The strain normal to the plane of FeNi (C2/m) is to be brought to 1.482 %, within 0.100 %, by choosing the biaxial strain in the (001) plane. Calculations use PBEsol in VASP 6.6.1. Only the settings -1.5, -0.75, +0.75 and +1.5 % are available for calculation.

Run 1 is at +1.5 % and gives -1.464 %. The last result was too low. The relevant physical fact is that a crystal that is stretched in a plane usually gets thinner across it. Accordingly, -0.75 % was chosen next. This run gave 0.708 %. The last two runs, joined by a straight line, point to about -1.55 %. The closest available setting, -1.5 %, gives 1.435 %. The target is met within the tolerance. The search ends with this run.